### Finding a target volume per atom for Pd3Bi2Se2 (C2/m) by varying the strain along [001] under uniaxial stress

We want to find the strain along [001] under uniaxial stress at which Pd3Bi2Se2 (C2/m) has a volume per atom of 22.310 Å³, allowing 0.009 Å³ either way. Each run is a calculation with r2SCAN in VASP. Runs are available at -1.5, -0.75, 0, +0.75 and +1.5 % and at no other settings.

The first run, at 0 %, gives 22.350 Å³. Our current value is too high. Because stretching a crystal usually gives it more volume, the next run uses -0.75 %, and the result is 22.307 Å³. This is within the tolerance of the target, so the search ends here after two runs. For the exact value of 22.310 Å³, interpolation between the runs suggests about -0.698 %.